**Ni3PtSi3Ge (Pm): reaching a target lattice parameter c by varying the pressure**

We want to find the pressure at which the lattice parameter c of Ni3PtSi3Ge (Pm) reaches 5.6306 Å, within 0.0050 Å. To answer this, we run PBEsol calculations in VASP 6.6.1. Only the following settings can be computed: 0, 2, 4 and 8 GPa.

At 0 GPa, the first calculation yields 5.7315 Å. We know that pressure usually shortens the lattice parameters. With the current value too high, this points to 2 GPa as the next setting, and the run there gives 5.7036 Å. Fitting a straight line to the last two points, we expect the target at roughly 7.2 GPa. The closest available choice, 8 GPa, yields 5.6311 Å. This value is close enough to the target, so the search is finished.

To close, the runs are set out below in the sequence in which they were done.

```
pressure (GPa)   c (Å)
0               5.7315
2               5.7036
8               5.6311
```